## Target mean nearest-neighbour distance of ZnSiN2 (R-3m): determination of the pressure

Calculations with PET-OMat-S+D3(BJ) in UPET 0.3.1 determine the pressure at which the mean nearest-neighbour distance of ZnSiN2 (R-3m) comes to 1.973 Å, within 0.001 Å. Calculations are available only at 0, 2, 4, 6 and 8 GPa.

The search begins at 0 GPa, giving 1.986 Å.

The value so far is too high. Since pressure usually brings the atoms closer together, the next setting is 4 GPa, which gives 1.977 Å.

A straight line through the last two runs reaches the target at about 5.8 GPa. The nearest available setting, 6 GPa, gives 1.973 Å.

This meets the target within the tolerance, and no further runs are needed.